**A wanted volume per atom for InFe (P6/mmm) by adjusting the share of In replaced by Pb**

At which share of In replaced by Pb does the volume per atom of InFe (P6/mmm) reach 19.782 Å³, within 0.090 Å³? Runs with PET-OMat-S in UPET answer this. Runs are restricted to 0, 16.7, 50, 83.3 and 100 %, and the search is confined to these settings.

The search begins at 50 %, with a result of 18.908 Å³. That is too low, and one run does not show which way to go, so a second run follows at 0 %. It gives 18.362 Å³. The step took the result further from the target, so the search turns to 83.3 %. It gives 19.787 Å³. This is within the tolerance. The search is complete after three runs.